Using SIESTA 5.4.2 and LDA, we sought the strain along [0001] under uniaxial stress at which the density of Ti2Al3PtRu4 (R3m) comes to 9.445 g/cm³, with a tolerance of 0.010 g/cm³. The calculations are limited to -3, -1.5, 0, +1.5 and +3 %.

The run at 0 % comes first and gives 9.572 g/cm³.

So far the result is too high, and stretching a crystal usually lowers its density. The search therefore moves to +3 %, with 9.449 g/cm³. The target, 9.445 g/cm³, is met within tolerance, and the search ends.